Calculations with PBE in CP2K 2026.2 are used to find the biaxial strain in the (0001) plane at which the minimum optical phonon frequency of ZrHf (WC type) comes to 80.53 cm⁻¹, within 0.40 cm⁻¹. Only the settings 0, +1, +2 and +3 % are available for the runs.

A first run was made at +3 %, giving 85.82 cm⁻¹.

As the value from the first run, made at the edge of the available settings, was too high, only settings on one side are left to be considered. The run with +1 % gives 80.42 cm⁻¹. The result lies within the tolerance of the target, and no further runs are made. In total, two runs were required.